At which pressure does Li2Be2TeC (P4mm) reach a density of 4.538 g/cm³, within 0.040 g/cm³? We answer this with PBE calculations in Quantum ESPRESSO 7.5. The available settings are 0, 5, 10, 15 and 20 GPa, and runs are limited to these.

The first run, at 5 GPa, gives 3.927 g/cm³. So far the result is too low. Given that pressure raises the density, 15 GPa is the natural next step, and it gives 4.344 g/cm³. Next, a linear estimate: about 19.7 GPa. The nearest available setting is 20 GPa, and it gives 4.516 g/cm³. Since this falls within the tolerance, no further run is needed.